Target: a density of 10.19 g/cm³ for PtS (P4_2/mmc), tolerance 0.01 g/cm³. Variable: biaxial strain in the (001) plane. Calculations: r2SCAN in the unnamed plane-wave code. Only the settings -0.75, 0, +0.75 and +1.5 % can be run.

The first run, at 0 %, gives 10.10 g/cm³.
Status: too low. Because stretching a crystal usually lowers its density, the search moves to -0.75 %, which yields 10.19 g/cm³.
The result meets the target of 10.19 g/cm³ within tolerance. The search ends after two runs.